# How the mean nearest-neighbour distance of Ge3Sn (P3m1) depends on share of Ge replaced by Si

We want the share of Ge replaced by Si at which Ge3Sn (P3m1) has a mean nearest-neighbour distance of 2.419 Å, give or take 0.003 Å. I used r2SCAN in VASP to find it. The settings available to me are 0, 11.1, 55.6, 88.9 and 100 %, and nothing in between.

Starting at 88.9 %, I got 2.429 Å. This is too high. I needed a second point to see the direction. At 11.1 % I get 2.509 Å. A linear estimate through the last two runs points to about 99 %. 100 % is the nearest setting available, and it gives 2.421 Å. That is within the tolerance, so the search stops here.

Here are all the runs, in the order I made them.

```
share replaced (%)  mean nearest-neighbour distance (Å)
88.9                                              2.429
11.1                                              2.509
100                                               2.421
```